## Search among films with (001) faces for a specified ionisation energy

Among 17 films with (001) faces, a crystal with an ionisation energy of 7.26 eV ± 0.20 eV is sought. Candidates are calculated one after another using CP2K 2026.2 at the LDA level. The table below lists the mean nearest-neighbour distance of the candidates, as determined in earlier calculations.

\begin{tabular}{lrrr}
\hline
candidate & crystal structure & film & mean nearest-neighbour distance (Å) \\
\hline
LaAs2(001) & P2\_1/c & 15.2 Å & 2.658 \\
Ge2PbSe3(001) & – & 9 Å, Ge at the surface & 2.763 \\
Sc3In2N5(001) & – & 11 Å, In at the surface & 2.216 \\
TlI(001) & – & 8 Å, Tl at the surface & 3.100 \\
KClO4(001) & – & 7 Å, O at the surface & 1.668 \\
PbSe(001) & – & 9 Å, Pb at the surface & 2.902 \\
Sc2Al3N5(001) & – & 10 Å, Sc at the surface & 2.004 \\
KSClO3(001) & – & 7 Å, S at the surface & 1.749 \\
Al3In2N5(001) & – & 10 Å, In at the surface & 2.009 \\
NaAsClF5(001) & – & 8 Å, Cl at the surface & 1.866 \\
TiO2(001) & C2/m & 12.5 Å & 1.837 \\
Ti3SeO5(001) & – & 14 Å, Se at the surface & 1.876 \\
Al2Ge2O7(001) & C2/c & 13.7 Å & 1.722 \\
CdCl2(001) & Pnnm & 7.8 Å & 2.494 \\
PbS(001) & rock salt & 17.5 Å & 2.732 \\
SnPb2S3(001) & Immm & 12.4 Å & 2.690 \\
SiGeO4(001) & P2\_1/c & 4.7 Å & 1.633 \\
\hline
\end{tabular}

Earlier results for films with (001) faces show that those with a larger mean nearest-neighbour distance mostly have a lower ionisation energy. This is used to guide the choice of candidates.

Starting with PbS(001), a value of 4.55 eV was obtained.

To bring the value up, the next pick had a smaller mean nearest-neighbour distance. It was Al3In2N5(001), whose mean nearest-neighbour distance was 2.009 Å, and the result was 2.32 eV.

Against the expected trend, Al3In2N5(001) moved the value further from the target. Factors other than the mean nearest-neighbour distance therefore play a part, and the search goes on. Being below the target, the result points to a smaller mean nearest-neighbour distance. For SiGeO4(001) (mean nearest-neighbour distance 1.633 Å), the calculation gave 8.42 eV.

Joining the last two results by a straight line, the target corresponds to a mean nearest-neighbour distance of approximately 1.705 Å. The calculation for Al2Ge2O7(001), the nearest remaining candidate at 1.722 Å, gave 8.07 eV.

A linear estimate from the last two points places the target near a mean nearest-neighbour distance of 1.928 Å. The closest remaining candidate is Ti3SeO5(001), at 1.876 Å, which yielded 6.65 eV.

A straight line through the last two results put the target at a mean nearest-neighbour distance of about 1.810 Å. Of the remaining candidates, TiO2(001) came nearest (1.837 Å) and gave 7.25 eV.

With this result inside the tolerance, the search among the crystals was concluded after six runs.